Calculations with PW91 in SIESTA 5.4.2 are carried out on 8 films with (11-20) faces, one at a time, to find one with a net spin moment per atom of 0.97 μB, within 0.01 μB. All calculations were performed on structures that had been relaxed beforehand with PBEsol.

For all candidates, the density of states near the Fermi level has already been calculated. The values are collected below.

```
candidate           crystal structure                    film  DOS within 0.2 eV of the Fermi level (states/eV per atom)
FeCo3Ni3Pd2(11-20)                  –  8 Å, Fe at the surface                                                      1.141
InCo3Ni3Pd2(11-20)                  –  8 Å, In at the surface                                                      1.218
Fe2Ni2AsP(11-20)                 R-3m                   3.7 Å                                                      0.567
Co3Ni3Pd2Pt(11-20)                  –  8 Å, Pt at the surface                                                      1.218
CoNiPd(11-20)                       –  8 Å, Pd at the surface                                                      1.157
Fe2TeSe(11-20)                  P-6m2                   3.9 Å                                                      1.420
FeMo2(11-20)                CdI2 type                   6.5 Å                                                      0.968
MnPdTe2(11-20)                  P-3m1                   4.1 Å                                                      0.655
```

Earlier results for films with (11-20) faces show that those with a higher density of states near the Fermi level mostly have a larger net spin moment per atom. This relation is used to guide the choice of candidates.

1. Starting with Fe2TeSe(11-20), the result obtained is 1.09 μB.
2. This is too high, so a crystal with a lower density of states near the Fermi level is chosen next: Co3Ni3Pd2Pt(11-20), with a density of states near the Fermi level of 1.218 states/eV per atom. It gives 0.99 μB.
3. A linear estimate from the two most recent results puts the target near a density of states near the Fermi level of 1.178 states/eV per atom. The nearest remaining candidate is CoNiPd(11-20) (1.157 states/eV per atom), which yields 0.97 μB.

This crystal is therefore the one sought, and the search ends after three runs.